Finding the share of Hg replaced by Mg at which CdHg3SeS3 (Amm2) reaches a given lattice parameter b

The task is to determine at which share of Hg replaced by Mg the lattice parameter b of CdHg3SeS3 (Amm2) comes to 8.1675 Å within 0.0100 Å. Each run is a PET-OMat-S+D3(BJ) calculation in UPET 0.3.1. The setting cannot be varied freely here, because results can be obtained at 0, 33.3, 66.7 and 100 % and at no other values.

Starting at 0 %, we find 8.4442 Å. The first run sat at the very edge of the available settings, and its value came out too high. That leaves only one direction in which to move, so the next run uses 66.7 %. The result is 8.2922 Å.

Since the last step helped but fell short, we go on to 100 %, which gives 8.1657 Å. The result is within the tolerance of the target, so we stop here, having made three runs. Interpolation between the calculated points puts the setting for exactly 8.1675 Å at roughly 99.5 %.